For Ge (diamond), the strain along [001] under uniaxial stress is sought at which the maximum zone-centre phonon frequency without LO shift equals 329.05 cm⁻¹ to within 0.20 cm⁻¹. The calculations employ Tersoff and were run in LAMMPS. Calculations can be carried out only at the following settings: -2, -1, 0, +1 and +2 %.

The initial run was made at 0 % and produced 329.98 cm⁻¹. The result lies above the target. Since one run alone does not indicate the direction of change, a further calculation was performed at +2 %. It gave 329.15 cm⁻¹. The tolerance is met, and the search is accordingly closed.